Finding the biaxial strain in the (001) plane at which HgPSe3 (C2/m) reaches a given volume per atom

Consider HgPSe3 (C2/m). Calculations with PET-MAD-S 1.6+D3(BJ) in UPET are used to find the biaxial strain in the (001) plane at which its volume per atom equals 25.961 Å³, to within 0.050 Å³. Only the settings -1, 0, +1 and +2 % are open to calculation, so the search proceeds over this list alone.

Starting at +1 %, we find 25.628 Å³.

At this stage the value is too low. It is known that stretching a crystal usually gives it more volume, and so the setting +2 % should bring the value closer to the target. The run gives 25.958 Å³. The result lies within the tolerance, and the search for 25.961 Å³ is complete after two runs.